# Search over pressure for the wanted lattice parameter a of In2GeS4 (I-4m2)

For In2GeS4 (I-4m2), we are looking for the pressure that gives a lattice parameter a of 5.352 Å within 0.010 Å. Each run is a PET-OMat-S calculation in UPET. We can carry out the calculations at 0, 2, 4 and 8 GPa, and at no other settings.

The first run, at 2 GPa, gives 5.415 Å. So far the result is too high. Since pressure usually shortens the lattice parameters, we moved to 8 GPa next, and that gave 5.254 Å. The linear estimate from the two most recent runs is about 4.3 GPa, so we went to the nearest available setting, 4 GPa. That gives 5.358 Å. That result falls inside the tolerance, which completes the search.

All runs from this round are collected below, oldest first.

```
pressure (GPa)  a (Å)
2               5.415
8               5.254
4               5.358
```